To find a crystal with a minimum direct gap of 5.5 eV, within 0.1 eV, candidates from a set of 15 crystals that contain scandium are calculated one by one. The calculations use r2SCAN0 in VASP. All crystal structures in this set come from an earlier relaxation with PBEsol. Below, the candidates are listed with their mean atomic mass, which did not need to be calculated for the search.

```
candidate	structure	mean atomic mass (u)
Sc3InN4	Cmmm	38.21
YScInN3	Imm2	48.45
Sc2AlInN4	P-4m2	35.97
ScNbO4	P-4m2	33.64
KScO2	I4_1/amd	29.01
ScTaO4	Cmmm	48.32
Sc2AlInO6	P-6m2	32.77
Sc3AlN4	Cmmm	27.23
Sc2AlGaO6	R3	28.26
ScAlCu2O4	P-3m1	32.88
ScInCu2O4	P-3m1	43.86
ScInN2	P4/mmm	46.95
ScPtSb	half-Heusler	120.60
RbMg4ScAs4	P2/m	52.73
Y2ScInN4	P4mm	49.20
```

Among crystals that contain scandium, earlier results suggest that the minimum direct gap mostly falls as the mean atomic mass rises. The search uses this to choose the next candidate. The first candidate is ScPtSb, and its minimum direct gap comes out as 2.3 eV. To bring the result up, the search picks a crystal with a lower mean atomic mass: RbMg4ScAs4 (52.73 u). It gives 2.2 eV. Against the rule of thumb, the result moved away from the target with RbMg4ScAs4. The mean atomic mass does not account for everything, so the search goes on. To bring the result up, the search picks a crystal with a lower mean atomic mass: Sc2AlGaO6 (28.26 u). It gives 7.8 eV. Drawing a straight line through the last two points gives a mean atomic mass of roughly 38.31 u for the target, and the nearest remaining candidate, Sc3InN4 (38.21 u), yields 2.9 eV. A linear estimate from the last two results places the target near a mean atomic mass of 32.93 u. The closest remaining candidate is ScAlCu2O4, at 32.88 u. It gives 4.7 eV. Too low, so the next choice is KScO2, whose mean atomic mass is lower (29.01 u). The result is 5.4 eV. This is the crystal that was looked for, found after six runs.